The aim is to find the strain along [001] under uniaxial stress at which the volume per atom of Y2ScIn3N6 (C2) reaches 12.984 Å³, within 0.010 Å³. Calculations with PBEsol in VASP are used to answer this. Runs can be performed at 0, +0.8, +1.6 and +2.4 %, and at no settings in between.

The search begins at 0 %, with a result of 12.950 Å³.

At this point the result is too low. It is known that stretching a crystal usually gives it more volume. This points the search toward +0.8 %, where the value is 13.006 Å³.

Both neighbouring settings, 0 % and +0.8 %, miss the tolerance, although the target of 12.984 Å³ lies between their results. The search therefore reports +0.8 % as the closest, with 13.006 Å³. Interpolating linearly between the two results gives an estimate of about +0.49 %.